**Value of pressure giving a required density for InNi2 (P6_3/mmc)**

Which pressure gives InNi2 (P6_3/mmc) a density of 9.89 g/cm³, within 0.02 g/cm³? This is determined with PBEsol in VASP 6.6.1. The settings open to calculation are 0, 2, 4, 6 and 8 GPa, and no others.

At 0 GPa the result is 9.55 g/cm³. The current value is too low. It is known that pressure raises the density. The next setting is therefore 2 GPa, giving 9.67 g/cm³.

The last two runs, joined by a straight line, put the target at about 5.7 GPa. The run at 6 GPa, nearest available, gives 9.89 g/cm³. This is within the tolerance. The search is complete after three runs.